A crystal with the wanted basal-plane thermal expansion coefficient at 300 K among crystals with the hcp structure

We search 12 crystals with the hcp structure for one with a basal-plane thermal expansion coefficient at 300 K of 35.01 ×10⁻⁶/K, give or take 2.00 ×10⁻⁶/K, running PET-OMAD-S in UPET for one candidate at a time. For each candidate, the Debye temperature is already known from earlier calculations. The table collects these values.

```
candidate  elastic Debye temperature (K)
Ag                                255.16
Sr                                132.16
Re                                339.49
Ir                                385.67
Pb                                 88.06
Ru                                544.12
Na                                163.31
Mg                                387.97
Be                               1369.64
Lu                                175.28
Tc                                413.64
Os                                444.63
```

For crystals with the hcp structure, earlier results link a higher Debye temperature to a smaller basal-plane thermal expansion coefficient at 300 K in most cases. That guides which candidate comes next.

1. The calculation for Ru, our first pick, gives 3.93 ×10⁻⁶/K.
2. Since the value is too low, we try Sr, which has a lower Debye temperature (132.16 K). Result: 24.29 ×10⁻⁶/K.
3. The result lies below the target. Next is Pb, whose Debye temperature is lower (88.06 K), and it yields 36.06 ×10⁻⁶/K.

That matches 35.01 ×10⁻⁶/K, and the search ends with this crystal after three runs.